Which of 11 crystals of space group Pnma reaches a minimum direct gap of 1.301 eV within 0.100 eV? We answer this by calculating each candidate in turn with rVV10 in the unnamed code. Earlier calculations give the volume per atom of each candidate, as the table lists.

```
candidate  volume per atom (Å³)
H4CN2O                    8.109
SnTe                     34.097
CS2                      24.990
Te2C                     33.564
Sn2S3                    24.523
Sc2Se3                   21.771
H4CSN2                   10.548
Sb2S3                    25.480
SeC2S2N2                 19.140
HgO                      17.069
MoO3                     12.924
```

The search draws on earlier results for crystals of space group Pnma, in which the minimum direct gap is mostly smaller where the volume per atom is larger.

The first candidate is CS2, and its minimum direct gap comes out as 2.792 eV. Since the value lies above the target, we choose a larger volume per atom and calculate Te2C (33.564 Å³), which gives 0.708 eV. Since the value lies below the target, we choose a smaller volume per atom and calculate Sb2S3 (25.480 Å³), which gives 1.247 eV. It is the crystal the search is after, so no further candidate is checked.